I tried to identify which of 15 crystals of space group Amm2 has a transverse speed of sound matching 4.752 km/s within 0.100 km/s. For this I ran PET-OMat-S calculations in UPET, one candidate at a time. The candidates and their known mean atomic mass are given in the following table.

| candidate | mean atomic mass (u) |
|---|---|
| Al4SbAsP2 | 46 |
| NiCu2Sn | 76 |
| CoCuBC | 36 |
| AlGa2InSb4 | 96 |
| TaNb4N5 | 62 |
| Ti3VSi8 | 35 |
| Si5Ge3 | 45 |
| NbWSi2Ge2 | 80 |
| Al4PN3 | 23 |
| Sc2Zr4GaTe2 | 87 |
| NbMnB2 | 42 |
| TiNbAl3PtRu4 | 82 |
| In7Au4Bi | 150 |
| Ti2TaNi3Ge3 | 75 |
| Ta2Co4Si3Ge | 75 |

Among crystals of space group Amm2, a higher mean atomic mass mostly goes with a lower transverse speed of sound, according to earlier results. This helped me decide which candidate to try. My first calculation was for CoCuBC, with a result of 2.870 km/s. Since the result was below the target, I moved to a lower mean atomic mass and tried Al4PN3 (23 u), which gave 5.148 km/s. A linear estimate from the last two results pointed to a mean atomic mass of about 25 u. I picked Ti3VSi8, with 35 u, as the closest remaining crystal and obtained 4.706 km/s. This crystal is the one I was looking for, so the search ended there.